## Selecting among crystals that contain titanium by volume per atom

Which of 13 crystals that contain titanium has a volume per atom of 12.6 Å³, within 0.2 Å³? To answer this, the candidates are calculated one at a time with MACE-MPA-0 in MACE 0.3.16.

For each candidate, the known mean atomic mass is listed below.

| candidate | structure | mean atomic mass (u) |
|---|---|---|
| TiTaAl3Co | Amm2 | 61.45 |
| TiTaCo3Ru3 | P4mm | 88.60 |
| ZrTi5O6 | P-62m | 35.55 |
| BaSrTi2O6 | Pm | 41.67 |
| PbTiO3 | R3m | 60.61 |
| ZrTi2N3 | P2/m | 38.16 |
| Ti2TaSiC2 | P6_3mc | 54.80 |
| Ti4NiIr5 | P4/mmm | 121.13 |
| HfTi3O8 | I4/mmm | 37.51 |
| Mg2TiSnO6 | Pmm2 | 31.12 |
| TiCoCu2 | P4mm | 58.47 |
| TiCrCN | R3m | 31.47 |
| HfTiCr2N4 | P2/m | 48.30 |

Among crystals that contain titanium, the mean atomic mass and the volume per atom mostly rise together. So a higher mean atomic mass points to a larger volume per atom. This guides the next choice.

The search begins with HfTi3O8, which gives 9.8 Å³. This is too low. So the next candidate should have a higher mean atomic mass. It is TiTaAl3Co, with a mean atomic mass of 61.45 u. It gives 15.1 Å³. A straight line through the last two results puts the target at a mean atomic mass of about 50.16 u. Of the candidates left, HfTiCr2N4 comes nearest, at 48.30 u. It gives 9.6 Å³. A linear estimate from the last two results places the target near a mean atomic mass of 55.47 u. The closest remaining candidate is Ti2TaSiC2 (54.80 u). It gives 12.2 Å³. By a linear estimate, the target needs a mean atomic mass of about 55.80 u. Among the remaining crystals, TiCoCu2 is closest (58.47 u). It gives 12.7 Å³. That matches the target. No further crystal needs to be checked.